# Matching a target ionisation energy across films that contain silicon

Which of 10 films that contain silicon has an ionisation energy of 4.530 eV, within 0.100 eV? We calculate the ionisation energy one candidate at a time with PBE+D3(BJ) in GPAW. We relax the crystal structures with PBE before these calculations. Earlier calculations give the band gap for every candidate, as the following table shows.

```
candidate           crystal structure                    film  band gap (eV)
SiGeO4(110)                    C222_1                  15.2 Å            4.1
SiS2(110)                       I-42d                  12.0 Å            2.5
Cd2Si2As3P(11-20)                   –   8 Å, P at the surface            0.4
SiO2(0001)                          –   7 Å, O at the surface            3.6
Cd2Si2BiAs3(11-20)                  –  8 Å, Bi at the surface            0.2
SiC(110)                  zinc blende        10.8 Å, H-capped            1.8
Cd2Si2SbAs3(11-20)                  –  8 Å, Sb at the surface            0.3
SiGeN2O(010)                       Cc                   8.6 Å            2.3
Si2SO3(0001)                        –   7 Å, S at the surface            2.9
SnSiO4(010)                      Cmmm                  13.0 Å            1.3
```

Earlier results for films that contain silicon show that those with a larger band gap mostly have a higher ionisation energy. We use this to guide the choice.

1. First comes SiGeO4(110), with a result of 8.217 eV.
2. This is too high, so we move to a crystal with a smaller band gap: Cd2Si2As3P(11-20), with 0.4 eV. It gives 4.989 eV.
3. The result is too high. Next comes Cd2Si2BiAs3(11-20), whose band gap is smaller at 0.2 eV, and it yields 4.409 eV.
4. Too low, so we pick Cd2Si2SbAs3(11-20), with a larger band gap of 0.3 eV, and get 4.683 eV.

The search ends here without a match. The results so far and the search rule place the wanted crystal at a band gap between 0.2 eV and 0.3 eV, but none of the untried candidates falls in that range. The closest result is that of Cd2Si2BiAs3(11-20), at 4.409 eV.